Finding the share of Ti replaced by Si that gives TiO2 (I4_1/amd) a target lattice parameter c

The goal is a lattice parameter c of 9.07 Å, within 0.10 Å, for TiO2 (I4_1/amd), and the setting we vary is the share of Ti replaced by Si. All runs use PBEsol in VASP. The settings open to us are 0, 25, 50, 75 and 100 %, and no runs are possible in between.

At 0 %, the first calculation yields 9.56 Å. The first run used the setting at the very end of the range, and its result came out too high. That leaves only the settings on one side of it, so the next run used 25 %, which gave 9.35 Å. A straight line through the last two runs reaches the target at about 58 %. The nearest available setting is 50 %, and it gives 9.34 Å. The change was in the right direction but not large enough, so the next run at 100 % goes further and gives 8.47 Å. From a straight line through the previous two points, the target should lie at roughly 66 %. Running at the nearest setting, 75 %, gives 8.78 Å. The target of 9.07 Å lies between the results for 50 % and 75 %, two neighbouring settings, and neither is close enough to count. The search therefore ends with 50 % as the closest setting, at 9.34 Å. Linear interpolation between the two results suggests the target would be reached at about 62 %.